Our target is an electron affinity of 4.061 eV for CdTe (zinc blende), within 0.010 eV, and the setting to vary is the thickness of a film with (110) faces. Each run is a PBEsol calculation in GPAW. Any answer has to come from a short list, since runs are available at 6.9, 9.2, 11.5 and 13.8 Å and nowhere in between.

The first run, at 9.2 Å, gives 3.868 eV. The value falls short of the target. With only one point, the direction is not yet clear, so we try 11.5 Å next, which yields 3.963 eV. That moved in the right direction but fell short, so we go further, to 13.8 Å, and get 4.058 eV. With 4.058 eV at 13.8 Å, the target is met, after three runs in all.